Finding a wanted band gap among crystals that contain selenium

Which of 12 crystals that contain selenium has a band gap of 1.700 eV, within 0.200 eV? You calculate the band gap for one candidate at a time with mTASK in VASP 6.6.1. You start from structures that were already relaxed with r2SCAN.

Here is the known mean atomic mass of each candidate.

\begin{tabular}{lr}
\hline
candidate & mean atomic mass (u) \\
\hline
InCuSe2 (P-4m2) & 84.08 \\
Al2SeS2 (Imm2) & 39.41 \\
ZnCd2Se3 (P3m1) & 87.85 \\
Sr2CdSe2F2 (P-4m2) & 69.08 \\
Au2Pd10SeS (I4/mmm) & 112.08 \\
Zn3TeSeS (Imm2) & 72.46 \\
IrSbSe (P2\_13) & 130.98 \\
Mg5SeS4 (C2/m) & 32.87 \\
Mg4Se3O (Pm-3m) & 43.77 \\
Cu3AsSe2S2 (Cmm2) & 60.95 \\
Mg4SeO3 (Pm-3m) & 28.02 \\
Pb5SeS4 (C2/m) & 124.32 \\
\hline
\end{tabular}

Among crystals that contain selenium, those with a higher mean atomic mass mostly have a smaller band gap in earlier results, and this guides our choice.

The search begins with ZnCd2Se3. The calculation yields a band gap of 2.245 eV. Too high, so you choose Pb5SeS4, whose mean atomic mass is higher at 124.32 u. The calculation gives 1.600 eV. The value is close enough to 1.700 eV, so this crystal is the answer.